# Which of the crystals of space group Fm-3m that contain oxygen meets a target band gap

This search uses PBE in ABINIT to calculate the band gap of 9 crystals of space group Fm-3m that contain oxygen, one at a time, until one comes to 4.07 eV within 0.05 eV.

Here is the volume per atom for each candidate, taken from earlier calculations.

| candidate | volume per atom (Å³) |
|---|---|
| Ca6SnO8 | 14.7 |
| HfSnPb2O6 | 14.1 |
| Pb2SbPO6 | 13.0 |
| BaCaHf2O6 | 14.3 |
| TiSnPb2O6 | 13.2 |
| Ba2HfTiO6 | 13.9 |
| Sr2YSbO6 | 14.7 |
| ZrSnPb2O6 | 14.3 |
| Ca6ZrO8 | 14.8 |

In earlier results for crystals of space group Fm-3m that contain oxygen, a larger band gap mostly came with a larger volume per atom, so the volume per atom serves as a guide.

First up is Ca6SnO8, which gives 3.19 eV. That is too low, so a crystal with a larger volume per atom is next: Ca6ZrO8, whose volume per atom is 14.8 Å³. It gives 4.06 eV. This crystal meets the target, so the search is done.